We have been working through 10 crystals of space group I-4m2 to find one with a Young's modulus of 84.58 GPa, within 6.00 GPa, by calculating the Young's modulus of each candidate in turn with PBEsol in the unnamed code. As a starting point, the formation energy of each candidate, obtained in earlier calculations, is given in the table below.

```
candidate   formation energy (eV/atom)
GaIn2Sb3                        -0.077
Lu2VAsO8                        -2.725
Ga3In2N5                        -0.301
Ga2AgAsSe2                      -0.357
ZrTi2WSi4                       -0.292
CuAg2Sn                          0.038
Zn5Se2S3                        -0.758
In2AgBiSe2                      -0.173
Mg2Zn2CdS5                      -1.016
HfTi2TaN4                       -1.698
```

Since earlier work on crystals of space group I-4m2 found that a higher formation energy usually accompanies a lower Young's modulus, the candidates were chosen with this in mind. Our starting point was In2AgBiSe2, for which the calculation gave 35.64 GPa. As that fell short of the target, Ga2AgAsSe2 followed, a crystal with a lower formation energy (-0.357 eV/atom), and it gave 63.34 GPa. This is too low, so we turned next to a crystal with a lower formation energy, namely Zn5Se2S3, whose formation energy is -0.758 eV/atom. It gave 83.94 GPa. With this result the sought crystal had been found, and no further candidates were examined.